**Selecting among crystals that contain tin by maximum zone-centre phonon frequency without LO shift**

Calculations with MACE-MPA-0+D3(BJ) in MACE 0.3.16 determine the maximum zone-centre phonon frequency without LO shift of 12 crystals that contain tin, one at a time, until one comes to 734.55 cm⁻¹, within 20.00 cm⁻¹.

The table lists the known mean atomic mass of every candidate.

```
candidate    structure  mean atomic mass (u)
ZnSnAsP     I2_12_12_1                 72.50
MgSn3O4           I4mm                 55.55
SrCaSn2O6         Amm2                 46.11
SiGeSn2O8          I-4                 38.84
ZnSnO2            Imma                 54.02
Ba2Ti3SnO9      P4/mmm                 45.40
SiSn4Se10        P-3m1                 86.18
ZrHfSn2O8         Cmm2                 52.93
TiSn4S10         P-3m1                 56.22
Al2CdSnO6        P-3m1                 38.11
Na2ZnSnO4       C222_1                 36.76
SrSn2PbO6         Pmm2                 62.82
```

Earlier results for crystals that contain tin show that those with a higher mean atomic mass mostly have a lower maximum zone-centre phonon frequency without LO shift. This trend guided the choice of candidates.

1. The search starts with ZnSnO2, which gives 529.87 cm⁻¹.
2. The result falls short of the target. Al2CdSnO6, whose mean atomic mass is lower at 38.11 u, follows and gives 803.41 cm⁻¹.
3. A linear estimate from the last two results gives a mean atomic mass of about 42.12 u. Of the remaining candidates, SiGeSn2O8 (38.84 u) is closest. It yields 838.67 cm⁻¹.
4. With SiGeSn2O8, the result moves the wrong way despite the rule of thumb, so the mean atomic mass does not explain everything. The search proceeds. With the value too high, the next candidate is SrCaSn2O6, with a higher mean atomic mass (46.11 u). It yields 763.59 cm⁻¹.
5. Too high, so the search moves to a higher mean atomic mass. ZrHfSn2O8, with 52.93 u, gives 752.01 cm⁻¹.

The search ends with this crystal, which meets the target of 734.55 cm⁻¹ after five runs.